Task: find the share of Sc replaced by Al that brings the lattice parameter a of YSc5N6 (C2/m) to 16.566 Å. The result may deviate by 0.060 Å. We compute with PET-MAD-S 1.6 in UPET 0.3.1. The available settings are 0, 20, 60, 80 and 100 %. No others can be used.

The search begins at 60 %. This gives 16.273 Å. The value is too low. With one run, the direction is unclear. We add a run at 0 %, with result 16.741 Å.

The linear estimate from the last two runs is about 22 %. We run the nearest setting, 20 %. The result is 16.603 Å. That lies within the tolerance. The search took three runs.